**Screening crystals that contain phosphorus for a target Debye temperature**

The search looked for a Debye temperature of 452.4 K, within 20.0 K, among 16 crystals that contain phosphorus. Each candidate was calculated in turn in SevenNet 0.13.0 at the SevenNet-l3i5 level.

Earlier calculations had given the volume per atom for each candidate, listed in the table below.

| candidate | structure | volume per atom (Å³) |
|---|---|---|
| AlIn3Bi2P2 | R3m | 31.173 |
| Ga5AsP4 | R3m | 21.354 |
| Al5GaPN5 | Cm | 12.035 |
| CuGeP2 | I-42d | 19.151 |
| MnNiP2 | P-3m1 | 12.533 |
| AlGa2P3 | I-4m2 | 20.804 |
| Zn2Ge2AsP3 | C2 | 21.229 |
| Al4In4Sb3AsP4 | Cm | 27.297 |
| Al4Sb2AsP | R3m | 26.034 |
| AlP | wurtzite | 20.860 |
| GaB2SbP2 | P3m1 | 16.408 |
| In3AgP2Te2 | P-4m2 | 30.515 |
| MnFe3Co4P4 | Pm | 10.949 |
| MgZn2Si2GeP6 | Cm | 20.817 |
| Cs2HgPBr6 | P4/mmm | 34.547 |
| NbP | WC type | 16.068 |

The choice of candidates followed earlier results for crystals that contain phosphorus, in which a larger volume per atom mostly came with a lower Debye temperature.

1. Cs2HgPBr6 was calculated first. Its Debye temperature was 158.5 K.
2. Too low. The search moved to a smaller volume per atom and chose MgZn2Si2GeP6, at 20.817 Å³, which gave 317.1 K.
3. Since the value fell short of the target, the next candidate was NbP, with a smaller volume per atom of 16.068 Å³. Its result was 578.0 K.
4. From the last two results, a straight line gave a volume per atom of about 18.354 Å³ for the target. CuGeP2, at 19.151 Å³, was the nearest remaining crystal and gave 302.0 K.
5. A straight line through the last two results put the target at a volume per atom of about 17.471 Å³. Of the remaining candidates, GaB2SbP2 came nearest, at 16.408 Å³, and it gave 447.4 K.

This crystal matched the target of 452.4 K, and the search was ended after five runs.